The biaxial strain in the (0001) plane is varied until the volume per atom of MoSe2 (P6_3/mmc), calculated with PET-OMAD-S+D3(BJ) in UPET, lies within 0.02 Å³ of 18.94 Å³. The choice is limited to 0, +0.5, +1 and +1.5 %, since runs are possible only there.

A first run at 0 % yields 18.67 Å³.

So far the result is too low, and stretching a crystal usually gives it more volume. The search therefore continues with +1 %, giving 18.94 Å³. That lies close enough to the target of 18.94 Å³, and the search stops here.